### Crystals that contain indium screened for a prescribed volume per atom

From a set of 13 crystals that contain indium, a crystal with a volume per atom of 13.2 Å³, allowing a deviation of 0.9 Å³, is to be found. Each candidate is calculated individually in VASP 6.6.1 at the r2SCAN level. The candidates are listed below together with their mean atomic mass, which is known beforehand.

<table>
<tr><th>candidate</th><th>structure</th><th>mean atomic mass (u)</th></tr>
<tr><td>VInO3</td><td>R3c</td><td>42.75</td></tr>
<tr><td>In2SnF6</td><td>Fm-3m</td><td>51.37</td></tr>
<tr><td>MgTaInC</td><td>P-6m2</td><td>83.02</td></tr>
<tr><td>Ga2InN3</td><td>P3m1</td><td>49.38</td></tr>
<tr><td>LiInAg2</td><td>Heusler</td><td>84.38</td></tr>
<tr><td>AlGaIn6Te8</td><td>Amm2</td><td>112.90</td></tr>
<tr><td>GaIn3N4</td><td>Cm</td><td>58.78</td></tr>
<tr><td>AlIn3O6</td><td>R-3</td><td>46.74</td></tr>
<tr><td>ZnIn2Te4</td><td>I-42m</td><td>115.06</td></tr>
<tr><td>TaInS2</td><td>P-6m2</td><td>89.97</td></tr>
<tr><td>InAgAu2</td><td>F-43m</td><td>154.16</td></tr>
<tr><td>In6Pd</td><td>P4/mmm</td><td>113.62</td></tr>
<tr><td>ScAl2In2N5</td><td>I-4m2</td><td>39.86</td></tr>
</table>

Earlier results for crystals that contain indium show that those with a higher mean atomic mass mostly have a larger volume per atom. This is used to guide the choice of candidates.

The search starts with AlIn3O6, which gives 11.7 Å³. This result is below the target, so a crystal with a higher mean atomic mass is taken next: In2SnF6, whose mean atomic mass is 51.37 u. It gives 17.9 Å³. A lower mean atomic mass is sought in the next candidate because the last result lies above the target. This leads to Ga2InN3, with 49.38 u, which gives 12.8 Å³. This crystal is therefore accepted as the one looked for, and the search is concluded.